To determine at which strain along [100] under uniaxial stress the volume per atom of HfMoP2 (Imm2) comes to 16.080 Å³ (within 0.010 Å³), we performed a series of PBE calculations with GPAW 26.7.0. Runs can be carried out only at -3.6, -2.4, -1.2 and 0 %, with no intermediate settings.

The search starts at -3.6 % with a result of 16.010 Å³. So far the value is too low. It is known that stretching a crystal usually gives it more volume, and the search therefore continues with -1.2 %, for which we obtain 16.149 Å³. From a straight line through the last two points, the target should lie at roughly -2.4 %. The run at -2.4 %, the nearest setting available, yields 16.081 Å³. The result lies close enough to 16.080 Å³ to fall within the tolerance, and no further runs are needed.

The table below lists all of the runs described above, in the order in which they were carried out.

| strain (%) | volume per atom (Å³) |
|---|---|
| -3.6 | 16.010 |
| -1.2 | 16.149 |
| -2.4 | 16.081 |